We seek the shear strain ε_xy at which Li2Se (antifluorite) has a shortest interatomic distance of 2.575 Å, to within 0.001 Å. The answer comes from PBE calculations run in the unnamed plane-wave code. Calculations are available only at 0, +0.29, +0.57, +0.86, +1.14, +1.43, +1.71 and +2 %.

Starting at 0 %, the calculation returns 2.601 Å.

The opening run, at an outermost setting, returned a value above the target. All remaining candidates lie on one side of it. The search continues with +0.86 %, which gives 2.591 Å.

The last two runs define a straight line that meets the target at roughly +2.24 %. The setting +2 % lies closest to this. It gives 2.575 Å.

This meets the target of 2.575 Å within the tolerance. Three runs were needed in total.